The question is which share of Pb replaced by Sn gives Pb3SeS2 (I4/mmm) a lattice parameter a of 4.1824 Å, with a tolerance of 0.0050 Å. r2SCAN+rVV10 calculations in the unnamed code settle it. Only the settings 0, 16.7, 66.7, 83.3 and 100 % are available for calculation, and no values in between can be run.

Starting at 100 %, the result is 4.1447 Å. The first run used the setting at one end of the range, and its result was too low. Only settings on one side remain, so the next run used 66.7 %, which gave 4.1803 Å. That result is within the tolerance, and the search stops after two runs.